The task is to find the biaxial strain in the (001) plane at which the in-plane stress of TaC (rock salt) reaches 8.676 GPa, within 1.000 GPa. Calculations with PBEsol in the unnamed code answer it. The search is limited to -1.6, -0.8, +0.8 and +1.6 %. Runs cannot be made at any other setting.

At +0.8 %, the first calculation gives 6.435 GPa.

The value so far is too low. It is known that more stretching needs more tensile stress. The next setting is therefore +1.6 %. It gives 12.453 GPa. The search ends without a match. The results for +0.8 % and +1.6 % bracket 8.676 GPa. No setting lies between them. Neither is close enough. The best is +0.8 %, which gives 6.435 GPa. A line through both results crosses the target near +1.10 %.